## Adjusting biaxial strain in the (001) plane to reach a set density in CdSn4S5 (I4/mmm)

This search looked for the biaxial strain in the (001) plane that brought the density of CdSn4S5 (I4/mmm) to 5.234 g/cm³, with a tolerance of 0.010 g/cm³, using PBEsol in VASP. The workflow allowed runs at -0.75, 0, +0.75 and +1.5 % and at no other settings.

The first run, at 0 %, gave 5.380 g/cm³. At this point the result was too high. It is known that stretching a crystal usually lowers its density. The search therefore moved to +0.75 %, which gave 5.309 g/cm³. From the last two runs, a linear estimate placed the target near +1.54 %. The nearest available setting, +1.5 %, gave 5.240 g/cm³. This met the tolerance, and no further runs were needed. In total, three runs were made.